Among 16 crystals that contain bismuth, we look for a density of 6.18 g/cm³ within 0.30 g/cm³, computing each candidate with PBE in VASP. The candidates and their known mean atomic mass are:

```
candidate   structure  mean atomic mass (u)
Bi4Se3          Pm-3m                 153.3
Al3BiO          Pm-3m                  61.2
B3Bi2Br        P4/mmm                  88.4
Ru3Bi      Cu3Au type                 128.0
Bi2S            P-3m1                 150.0
Ge2Bi2S        Cmc2_1                 119.1
BiO5            F-43m                  48.2
LiBiCl6         Fm-3m                  53.6
GaBi2Sb3S       P-62m                 126.4
Li5BiS          F-43m                  39.4
Al2BiN          P-4m2                  69.2
BiN         rock salt                 111.5
Bi3SbO3        P4/mmm                 113.8
GaBiSe4         P-6m2                  99.1
BeBi2C2         P-6m2                  90.2
Zn5BiO          F-43m                  78.8
```

Among crystals that contain bismuth, a higher mean atomic mass mostly goes with a higher density, according to earlier results. We use this to pick the next candidate.

Candidate one is Ru3Bi, which yields 12.98 g/cm³. To lower the result, we pick Li5BiS, whose mean atomic mass is lower at 39.4 u. The calculation gives 2.33 g/cm³. From a linear estimate through the last two points, the target lies at a mean atomic mass of about 71.4 u. Al2BiN, at 69.2 u, comes closest and returns 5.99 g/cm³. This crystal matches the target of 6.18 g/cm³, and the search stops after three runs.